Matching a target formation energy within a set of crystals that contain sodium

Which of 13 crystals that contain sodium has a formation energy of -2.374 eV/atom, within 0.070 eV/atom? To answer this, we run PBE calculations in SIESTA 5.4.2, one candidate at a time. The table below lists the volume per atom for each candidate, taken from earlier calculations.

| candidate | structure | volume per atom (Å³) |
|---|---|---|
| NaAg2 | cubic Laves | 21.8 |
| NaCuO | half-Heusler | 12.9 |
| NaLiO | P4/nmm | 10.6 |
| Na4HF3 | Pm-3m | 13.3 |
| NaVS2 | P-3m1 | 18.5 |
| Na2GeO3 | Cmc2_1 | 14.6 |
| NaLiH4Cl2O2 | Cmcm | 12.8 |
| NaLiCO3 | C2/m | 11.3 |
| NaLaBi | I4/mmm | 36.5 |
| Na4H3F | Pm-3m | 13.8 |
| NaVS2 | R3m | 18.6 |
| NaLiNb2O4 | P-3m1 | 10.5 |
| Na2MnCl4 | Pbam | 23.4 |

To choose the next candidate, I rely on earlier results for crystals that contain sodium: those with a larger volume per atom mostly have a higher formation energy.

Our first calculation treats NaLiO and gives a formation energy of -1.573 eV/atom. To bring the result down, we look for a crystal with a smaller volume per atom. NaLiNb2O4, at 10.5 Å³, gives -2.369 eV/atom. That is close enough to -2.374 eV/atom, and the search ends with this crystal.